## Finding the share of Si replaced by Pb that gives SiGe (zinc blende) a chosen maximum zone-centre vibration frequency

Our question is at what share of Si replaced by Pb the maximum zone-centre vibration frequency of SiGe (zinc blende) reaches 380 cm⁻¹, allowing a tolerance of 10 cm⁻¹. To answer it, we run calculations with PET-MAD-S 1.6 in UPET 0.3.1. Only 0, 25, 50, 75 and 100 % are available as settings for the runs, and any answer must be chosen from among them.

The first run is made at 0 % and gives a value of 411 cm⁻¹.

Since the first run sat at the edge of the available settings and its value was too high, all remaining candidates lie on one side. Of these, 50 % comes next, and it gives 355 cm⁻¹.

If we draw a straight line through the two most recent results, it meets the target near 28 %. We therefore run at 25 %, the closest available setting, and get 380 cm⁻¹.

That result is close enough to the target, 380 cm⁻¹, and the search ends after three runs.